**Finding a wanted minimum optical phonon frequency among crystals of space group P2_13**

Which of 9 crystals of space group P2_13 reaches a minimum optical phonon frequency of 105.80 cm⁻¹, within 5.00 cm⁻¹? PBEsol calculations in VASP 6.6.1 test one candidate at a time. Earlier calculations give the mean nearest-neighbour distance of each candidate:

\begin{tabular}{lr}
\hline
candidate & mean nearest-neighbour distance (Å) \\
\hline
TiSO & 2.11 \\
PdBiSe & 2.64 \\
IrSi & 2.47 \\
HfSO & 2.22 \\
NiAsSe & 2.39 \\
PtSi & 2.45 \\
PtBiSe & 2.65 \\
NiBiSe & 2.51 \\
TcSi & 2.38 \\
\hline
\end{tabular}

For crystals of space group P2_13, earlier results suggest that the minimum optical phonon frequency is mostly lower where the mean nearest-neighbour distance is larger, so the choice follows the mean nearest-neighbour distance.

The search starts with PtSi, which gives 53.95 cm⁻¹.

To go up, the next choice is HfSO, whose mean nearest-neighbour distance of 2.22 Å is smaller. It gives 104.94 cm⁻¹.

This is the crystal that was wanted, and the search ends.